Selecting films with (11-20) faces that contain germanium by their work function: a worked example

Goal: among 10 films with (11-20) faces that contain germanium, find one whose work function is 3.657 eV within 0.050 eV. Method: PBE calculations in CP2K, one candidate after another.

From earlier calculations, the mean nearest-neighbour distance of every candidate is already known:

| candidate | crystal structure | film | mean nearest-neighbour distance (Å) |
|---|---|---|---|
| Si2GeC(11-20) | P3m1 | 5.2 Å | 2.00 |
| RhGe(11-20) | wurtzite | 3.7 Å | 2.48 |
| CaSiGe(11-20) | R3m | 7.8 Å | 2.61 |
| Ge2Sb3(11-20) | – | 11 Å, Ge at the surface | 2.72 |
| SrAlGe(11-20) | P-6m2 | 6.5 Å | 2.77 |
| Ge2As3P5(11-20) | – | 9 Å, Ge at the surface | 2.41 |
| SiGe2Pb(11-20) | P3m1 | 6.3 Å | 2.53 |
| SiGe2C(11-20) | P3m1 | 9.0 Å | 2.09 |
| Si4GeC(11-20) | P3m1 | 7.3 Å | 2.12 |
| Si3Ge2C(11-20) | P3m1 | 7.3 Å | 2.15 |

For films with (11-20) faces that contain germanium, earlier results give a useful rule: when the mean nearest-neighbour distance is larger, the work function is mostly smaller. The choice below follows this rule.

Starting with Ge2Sb3(11-20), we obtain 4.364 eV. This is too high, so the next candidate should have a larger mean nearest-neighbour distance. We take SrAlGe(11-20), whose mean nearest-neighbour distance is 2.77 Å. It gives 3.629 eV. This result is within the tolerance, so this is the crystal being sought.